This brief searches 14 crystals of three elements for one whose band gap is 2.54 eV, to within 0.20 eV. Each candidate is calculated in turn with optB86b-vdW, using VASP 6.6.1. Before these calculations, all structures were relaxed with r2SCAN.

Each candidate is listed here with its mean atomic mass, which needs no new calculation.

| candidate | structure | mean atomic mass (u) |
|---|---|---|
| ZrHfO4 | R-3m | 55.62 |
| GaCu6Sn | P-6m2 | 71.21 |
| HfMo2N3 | C2/m | 68.74 |
| Sn2SeS3 | Imm2 | 68.76 |
| ZrFe6Ge4 | R-3m | 65.16 |
| InAuTe2 | I-42d | 141.75 |
| LaCuO2 | R-3m | 58.61 |
| ZrHf3O8 | Amm2 | 62.89 |
| Ga3AlAs4 | I-42m | 66.98 |
| Ge4Te3Se | C2/m | 94.04 |
| Si4Ge5Sn | I-4 | 59.42 |
| SiGe3O8 | P2/m | 31.16 |
| YHO2 | Pmn2_1 | 30.48 |
| KClO3 | P2_1/m | 24.51 |

For crystals of three elements, earlier results suggest that the mean atomic mass and the band gap tend to move in opposite directions. Candidates with a higher mean atomic mass are therefore expected to have a smaller band gap.

We start with GaCu6Sn, which gives 0.00 eV. To bring the value up, the search moves to a lower mean atomic mass. With 31.16 u, SiGe3O8 is chosen, and it gives 2.44 eV. With this result, the search has found its crystal after two runs.